For MgF2 (rutile), the question was at which pressure its mean nearest-neighbour distance would equal 1.95 Å, within 0.01 Å. It was answered with PBE calculations run in GPAW. The settings open to the runs were limited to 0, 3, 6 and 9 GPa.

At 6 GPa, the first result was 1.97 Å.
The value so far was too high. Since pressure usually brings the atoms closer together, the next run used 9 GPa, which gave 1.95 Å.
Since this lay within the tolerance, the search was complete.